You wanted to know what strain along [1-100] under uniaxial stress brings the density of SnSe2 (CdI2 type) to 5.768 g/cm³, give or take 0.004 g/cm³. I ran PBE+D3 calculations in GPAW to find out. I should mention that I'm limited to -2, -1, 0, +1 and +2 %, and runs at any other setting aren't possible.

A first calculation at +2 % came out at 5.729 g/cm³. So far the value had come out too low. As stretching a crystal usually lowers its density, the sensible next step was 0 %, and that run gave 5.769 g/cm³. That falls within the tolerance, so no further runs were needed. Interpolating between the runs, exactly 5.768 g/cm³ would be reached at about +0.05 %.